Among 11 crystals of space group R-3m, one with a mean nearest-neighbour distance of 2.92 Å (tolerance 0.01 Å) is sought. Candidates are calculated one after the other with EAM in LAMMPS.

To guide the choice, the table below gives the known mean atomic mass of every candidate.

```
candidate  mean atomic mass (u)
CoNi3Pd4                   82.6
W2Mo5                     121.1
Ta3Mo2                    146.9
TaMo                      138.4
Co2NiCu                    60.0
Fe2Ni5                     57.9
Al3Co                      35.0
Co2Ni2Ag                   68.6
AgMo                      101.9
AlAg4                      91.7
TiTa                      114.4
```

Since earlier results for crystals of space group R-3m show that a higher mean atomic mass mostly goes with a larger mean nearest-neighbour distance, the mean atomic mass serves as a guide in this search.

The search begins with AgMo. Its calculated mean nearest-neighbour distance is 2.87 Å. The result lies below the target. We therefore move to a higher mean atomic mass and calculate TiTa (114.4 u), which yields 2.91 Å. This crystal is the one sought, and the search ends with two runs in total.